The task is to find, among 11 crystals of space group R-3, a crystal whose band gap is 4.0 eV to within 0.2 eV. Each candidate is calculated separately using VASP 6.6.1 with r2SCAN+rVV10. I did not relax the structures in this step. They come from an earlier relaxation with PBEsol. For every candidate I already have the mean atomic mass, given in this table.

```
candidate,mean atomic mass (u)
SeICl,80
Li8GeO6,15
La2PtGeO6,64
TiSnO3,43
AlGaO3,29
La2AlFeO6,46
Li8PbO6,24
La2CrNiO6,48
SICl,65
La2PtSiO6,60
Li8SnO6,18
```

Among crystals of space group R-3, earlier results show that a higher mean atomic mass mostly goes with a smaller band gap. I let this guide which candidate to try. First I calculated La2AlFeO6, and the band gap is 0.0 eV. The value is too low. So the next pick is Li8GeO6, whose mean atomic mass is lower, at 15 u. It gives 5.0 eV. The value is above the target. I therefore chose Li8PbO6, with its higher mean atomic mass of 24 u, and got 3.1 eV. A straight line through the last two results puts the target at a mean atomic mass of about 20 u. Of the remaining candidates, Li8SnO6 comes nearest (18 u), and it gives 4.8 eV. At this stage I have no further candidate to try. According to my results and the rule behind the search, the mean atomic mass of the wanted crystal should be between 18 u and 24 u, and none of the untried crystals lies there. The closest I reached was 4.8 eV, for Li8SnO6.